Here we have 10 arsenic-doped crystals that contain silicon, and we want the one whose change in volume per atom is 0.88 %, give or take 0.05 %. The change in volume per atom of each candidate gets calculated with HSE06 in the unnamed code, one after the other.

From earlier calculations we already know the distance to the site's neighbours of each candidate:

```
candidate,crystal structure,defect,mean distance to neighbours (Å)
Zr5Si3,P6_3/mcm,"As-doped, cell of 32 atoms",2.94
Hf3Si2,P4/mbm,"As-doped, cell of 30 atoms",2.76
YSi2,I4_1/amd,"As-doped, cell of 30 atoms",2.53
Si6Ge3Sn,Imm2,"As-doped, cell of 30 atoms",2.46
Y5Si3,P6_3/mcm,"As-doped, cell of 32 atoms",3.22
Pd2Si,P-62m,"As-doped, cell of 27 atoms",2.64
Pt2Si3,P6_3/mmc,"As-doped, cell of 40 atoms",2.67
Zr3Ti3SiGe2,P-62m,"As-doped, cell of 54 atoms",2.80
Si4GeC2,R3m,"As-doped, cell of 42 atoms",2.31
MgSiN2,Pna2_1,"As-doped, cell of 32 atoms",2.20
```

Here is what guides the choice: among arsenic-doped crystals that contain silicon, a larger distance to the site's neighbours mostly goes with a smaller change in volume per atom, going by earlier results.

We start with As-doped MgSiN2, whose change in volume per atom comes out as 5.26 %. The result exceeds the target, and the search turns to a larger distance to the site's neighbours. The choice is As-doped Zr5Si3, at 2.94 Å, which yields 0.01 %. A linear estimate from the last two results suggests a distance to the site's neighbours of roughly 2.82 Å. The nearest remaining candidate is As-doped Zr3Ti3SiGe2, with 2.80 Å, and it gives −0.16 %. So As-doped Zr3Ti3SiGe2 is a step the wrong way, which tells us there's more to this than the distance to the site's neighbours. Since the result lies below the target, I choose a candidate with a smaller distance to the site's neighbours. It is As-doped Pt2Si3 (2.67 Å), and the result is 0.62 %. Drawing a straight line through these two points, the target falls near a distance to the site's neighbours of 2.63 Å. Closest among the remaining crystals is As-doped Pd2Si (2.64 Å), which gives 0.91 %. That matches 0.88 %, so the search ends here after five runs.